Matching a wanted effective hole mass with one of the crystals that contain oxygen

To find which of 10 crystals that contain oxygen has an effective hole mass of 0.59 mₑ, within 0.10 mₑ, we run r2SCAN calculations in VASP 6.6.1 on one candidate at a time. From earlier calculations we already know the minimum direct gap for each candidate:

```
candidate,structure,minimum direct gap (eV)
LaTaPb2O6,Fm-3m,2.1
VAlO4,Cmcm,3.5
In2TeO,Ima2,1.1
LaZnPO,R-3m,1.5
Si2GeSnO8,C2/m,3.4
Ge2N2O,Cmc2_1,3.5
Ba2ZnGe2O7,P-42_1m,3.9
Y2HfO5,Cmcm,4.9
Ca2TaBiO6,Fm-3m,2.3
Al4GeO8,C2/m,4.8
```

For crystals that contain oxygen, earlier results suggest that the effective hole mass is mostly larger when the minimum direct gap is larger. We let this guide the search. We start with Y2HfO5. Its effective hole mass comes out as 1.68 mₑ. The result is above the target, so we move to a smaller minimum direct gap. The crystal Ba2ZnGe2O7, at 3.9 eV, gives 3.09 mₑ. Ba2ZnGe2O7 does not follow the rule of thumb, since its result is further from the target. So minimum direct gap is only a rough guide, and the search continues. Since the value is too high, the next candidate has a smaller minimum direct gap: LaZnPO with 1.5 eV, giving 0.42 mₑ. A straight line through the last two results puts the target at a minimum direct gap of about 1.7 eV. Of the crystals left, LaTaPb2O6 (2.1 eV) comes nearest, and it gives 0.55 mₑ. This is the crystal we were looking for.